The question here is at which biaxial strain in the (001) plane the elastic constant C11 of Al2AsP (P-4m2) reaches 150.23 GPa, within 0.70 GPa. We answer it with calculations using PBEsol in Quantum ESPRESSO. Calculations are available only at the following settings: -1, 0, +1 and +2 %.

At 0 %, the first run gives 145.10 GPa. That is too low, and one run alone does not show which way to go, so a second run is made at +2 %. It gives 135.85 GPa.

A straight line through the two latest points meets the target at roughly -1.1 %, so the next run is at the nearest available setting, -1 %. It yields 150.05 GPa. This is within tolerance: 150.05 GPa at -1 %. The search took three runs.